For CdTe (zinc blende), the share of Cd replaced by Hg giving a band gap of 2.015 eV, with a tolerance of 0.080 eV, was searched for. The calculations were carried out at the MGGAC level using VASP. Structural relaxation had been performed with r2SCAN before the calculations reported here. Calculations can be performed only at the following settings: 0, 25, 50, 75 and 100 %.

A first calculation was made at 50 %, yielding 1.174 eV.

With the value below the target and only one run available, a second point was required. At 75 %, 0.811 eV was obtained.

Since the change moved the result away from the target, the setting was taken to the other side, to 25 %. It yielded 1.563 eV.

The last step went in the right direction but not far enough. The next run was therefore made further on, at 0 %, and gave 2.064 eV.

The search was concluded at 0 %, where 2.064 eV meets the target of 2.015 eV. Altogether, four runs were needed.

An exact value of 2.015 eV would, by interpolation between the runs, correspond to about 2.4 %.